We ask at which biaxial strain in the (0001) plane the density of Fe2Co2Ni (R3m) reaches 9.115 g/cm³, within 0.030 g/cm³. PBE calculations in the unnamed code answer this. Calculations are available only at -4.5, -3, -1.5 and 0 %.

At 0 %, the result is 8.486 g/cm³. The value so far is too low. Since stretching a crystal usually lowers its density, the next run uses -1.5 %. It gives 8.674 g/cm³.

Drawing a straight line through the last two results points to about -5.0 %. At the nearest setting, -4.5 %, the result is 9.110 g/cm³. It matches the target of 9.115 g/cm³ within the tolerance. No further runs are needed.

The following table gives every run in sequence.

| strain (%) | density (g/cm³) |
|---|---|
| 0 | 8.486 |
| -1.5 | 8.674 |
| -4.5 | 9.110 |